# The pressure at which GaAlSb2 (P-4m2) reaches the density I was after

At which pressure does the density of GaAlSb2 (P-4m2) come to 5.04 g/cm³, within 0.02 g/cm³? I tried to answer this with PBE calculations in GPAW. I could only run the calculations at 0, 1, 2 and 4 GPa, so the answer has to come from those settings.

My first run, at 0 GPa, gives 4.71 g/cm³.

So far the value was too low. It is well established that pressure raises the density, so the next setting to try was 2 GPa, and it gave 4.89 g/cm³.

A straight line through the last two runs reaches the target at about 3.7 GPa. The nearest setting available is 4 GPa, and it gives 5.05 g/cm³.

This falls within the tolerance, and I stopped there.